Choosing a crystal with a set net spin moment per atom from a group of films with (10-10) faces

The question was which of 8 films with (10-10) faces would reach a net spin moment per atom of 0.443 μB, to within 0.005 μB. To answer it, the net spin moment per atom was calculated for one candidate after another with HSE06, using the unnamed code. The atomic positions and cell shapes came from an earlier relaxation with PBEsol.

From earlier calculations, the density of states near the Fermi level of every candidate was already known. These values are listed below.

```json
[
  {"candidate": "Mn2ZnO6(10-10)", "crystal structure": "P-31m", "film": "12.4 Å", "DOS within 0.2 eV of the Fermi level (states/eV per atom)": 0.11},
  {"candidate": "Ba2TiMnSe6(10-10)", "crystal structure": "P-3m1", "film": "18.0 Å", "DOS within 0.2 eV of the Fermi level (states/eV per atom)": 0.11},
  {"candidate": "Cr2CuAg3O4(10-10)", "crystal structure": "–", "film": "10 Å, Cu at the surface", "DOS within 0.2 eV of the Fermi level (states/eV per atom)": 0.13},
  {"candidate": "CrAg2O2(10-10)", "crystal structure": "–", "film": "10 Å, Ag at the surface", "DOS within 0.2 eV of the Fermi level (states/eV per atom)": 0.12},
  {"candidate": "Cr2Ag3AuO4(10-10)", "crystal structure": "–", "film": "10 Å, Au at the surface", "DOS within 0.2 eV of the Fermi level (states/eV per atom)": 0.13},
  {"candidate": "MnInCu4(10-10)", "crystal structure": "P6_3mc", "film": "12.7 Å", "DOS within 0.2 eV of the Fermi level (states/eV per atom)": 0.28},
  {"candidate": "InNi3(10-10)", "crystal structure": "P6_3/mmc", "film": "9.1 Å", "DOS within 0.2 eV of the Fermi level (states/eV per atom)": 0.27},
  {"candidate": "NaCr2Ag3O4(10-10)", "crystal structure": "–", "film": "10 Å, Na at the surface", "DOS within 0.2 eV of the Fermi level (states/eV per atom)": 0.12}
]
```

Among films with (10-10) faces, a higher density of states near the Fermi level had mostly come with a larger net spin moment per atom in earlier results, so this trend was followed when picking candidates.

The first candidate was MnInCu4(10-10), with a calculated net spin moment per atom of 0.730 μB.

To bring the value down, a candidate with a lower density of states near the Fermi level was needed. The choice was Mn2ZnO6(10-10), at 0.11 states/eV per atom, and its result was 0.444 μB.

Since this was close enough to 0.443 μB, this crystal was the one looked for and the search ended after two runs.